Among 11 crystals that contain tin, we want one whose formation energy is −0.8130 eV/atom, within 0.0800 eV/atom. The formation energy is calculated for each candidate in turn, with PBEsol in Quantum ESPRESSO.

The mean atomic mass of each candidate is already known and is listed below.

| candidate | mean atomic mass (u) |
|---|---|
| SnSiO4 (R3m) | 35.13 |
| Ag2Sn (R-3m) | 111.48 |
| Ti2SnBrN3 (P4/mmm) | 48.05 |
| Ti4Pt4Sn3Pb (P-43m) | 127.93 |
| LiNi2Sn (Heusler) | 60.76 |
| Zr6GeSnC6 (R3m) | 57.91 |
| SiSn3 (P3m1) | 96.05 |
| CdSnSeS (R-3m) | 85.54 |
| TiGe2SnO6 (P4/mmm) | 40.78 |
| Zr3Nb3SnSb (R3) | 99.11 |
| HfSi2SnO8 (I-4m2) | 40.11 |

Among crystals that contain tin, those with a higher mean atomic mass mostly have a higher formation energy as well, judging by earlier results. That shapes which candidate we try.

Our first run is on CdSnSeS, which gives −0.4652 eV/atom.

That is too high, so we move to a crystal with a lower mean atomic mass: LiNi2Sn, at 60.76 u. It gives −0.2766 eV/atom.

The result for LiNi2Sn moved away from the target, against the rule of thumb, so mean atomic mass is clearly not the whole story. We carry on. Since the value is too high, we try TiGe2SnO6, which has a lower mean atomic mass of 40.78 u. Result: −1.5649 eV/atom.

The straight line through the two most recent results hits the target at about 52.44 u in mean atomic mass. Nearest remaining is Ti2SnBrN3, at 48.05 u, giving −0.7677 eV/atom.

So this is the one, and the search ends here.